I searched 13 titanium vacancies for a defect formation energy of 4.48 eV, allowing 0.50 eV either way, calculating one candidate at a time with r2SCAN in the unnamed plane-wave code. Each candidate's outward shift of the neighbours is known from earlier calculations and is given in the following table.

```json
[
  {"candidate": "TiNbSiGe", "crystal structure": "Cm", "defect": "Ti vacancy, cell of 31 atoms", "mean outward shift of neighbours (Å)": -0.076},
  {"candidate": "TiNbCN", "crystal structure": "C2/m", "defect": "Ti vacancy, cell of 31 atoms", "mean outward shift of neighbours (Å)": 0.083},
  {"candidate": "Ti2NbVO8", "crystal structure": "Cmm2", "defect": "Ti vacancy (site 1 of 2), cell of 23 atoms", "mean outward shift of neighbours (Å)": 0.181},
  {"candidate": "Hf4TiC5", "crystal structure": "R-3m", "defect": "Ti vacancy, cell of 39 atoms", "mean outward shift of neighbours (Å)": 0.088},
  {"candidate": "ZrTi2Pb3O9", "crystal structure": "Pmm2", "defect": "Ti vacancy, cell of 29 atoms", "mean outward shift of neighbours (Å)": 0.189},
  {"candidate": "ZrTiSi4", "crystal structure": "Amm2", "defect": "Ti vacancy, cell of 29 atoms", "mean outward shift of neighbours (Å)": -0.089},
  {"candidate": "ZrHfTiN3", "crystal structure": "P3m1", "defect": "Ti vacancy, cell of 23 atoms", "mean outward shift of neighbours (Å)": 0.102},
  {"candidate": "HfTi7Si8", "crystal structure": "Pm", "defect": "Ti vacancy (site 1 of 7), cell of 31 atoms", "mean outward shift of neighbours (Å)": -0.058},
  {"candidate": "ZrHf2TiO8", "crystal structure": "I-4", "defect": "Ti vacancy, cell of 47 atoms", "mean outward shift of neighbours (Å)": 0.163},
  {"candidate": "TiNbAl2Ru4", "crystal structure": "R-3m", "defect": "Ti vacancy, cell of 31 atoms", "mean outward shift of neighbours (Å)": -0.031},
  {"candidate": "ZrTi7N4", "crystal structure": "Amm2", "defect": "Ti vacancy (site 3 of 4), cell of 23 atoms", "mean outward shift of neighbours (Å)": 0.083},
  {"candidate": "HfTi2CN2", "crystal structure": "Imm2", "defect": "Ti vacancy (site 2 of 2), cell of 29 atoms", "mean outward shift of neighbours (Å)": 0.118},
  {"candidate": "TiB2", "crystal structure": "P6/mmm", "defect": "Ti vacancy, cell of 23 atoms", "mean outward shift of neighbours (Å)": -0.001}
]
```

In my earlier results for titanium vacancies, those with a larger outward shift of the neighbours mostly also have a higher defect formation energy. I used this to guide the choice, but only within titanium vacancies.

1. I calculated the Ti vacancy in Ti2NbVO8 first. The result was 7.41 eV.
2. The value lies above the target, so I went on to the Ti vacancy in ZrHfTiN3, whose outward shift of the neighbours is smaller (0.102 Å). It gave 2.94 eV.
3. A straight line through the last two results puts the target at an outward shift of the neighbours of about 0.129 Å. Of the candidates left, the Ti vacancy in HfTi2CN2 comes nearest with 0.118 Å, and it gave 4.28 eV.

That matches the target of 4.48 eV within the tolerance, which makes this crystal the one sought. The search took three runs.